**Solution: choosing among crystals that contain antimony by density of states near the Fermi level**

Problem: which of 11 crystals that contain antimony has a density of states near the Fermi level of 0.11 states/eV per atom, to within 0.01 states/eV per atom? We calculate the density of states near the Fermi level with SCAN in GPAW, one candidate at a time. Keep in mind that the geometries come from a PBE relaxation carried out beforehand. Below is the mean atomic mass of each candidate, known before the search starts.

| candidate | structure | mean atomic mass (u) |
|---|---|---|
| AuSbTe2 | R3m | 143 |
| CdHgSbCl | P3m1 | 118 |
| GaSb | I-4m2 | 96 |
| GaSb | Immm | 96 |
| InSbAsP | Pmm2 | 86 |
| MgPtSb | half-Heusler | 114 |
| AlInSbP | R3m | 74 |
| MnPtSb | half-Heusler | 124 |
| Ga4Sb3As | P3m1 | 90 |
| GaInSbP | R3m | 84 |
| GaInSbAs | P3m1 | 95 |

Among crystals that contain antimony, a higher mean atomic mass has so far mostly gone with a higher density of states near the Fermi level. This guides the choice of the next candidate.

For Ga4Sb3As, the first crystal we calculate, the density of states near the Fermi level is 0.03 states/eV per atom.

As the value falls short of the target, the next candidate is chosen with a higher mean atomic mass. This is GaSb (I-4m2) (96 u), which yields 0.39 states/eV per atom.

Drawing a straight line through the last two results, we expect the target at a mean atomic mass of roughly 91 u. We take GaInSbAs (95 u) and obtain 0.11 states/eV per atom.

This is the crystal that meets the target of 0.11 states/eV per atom, so the search is complete.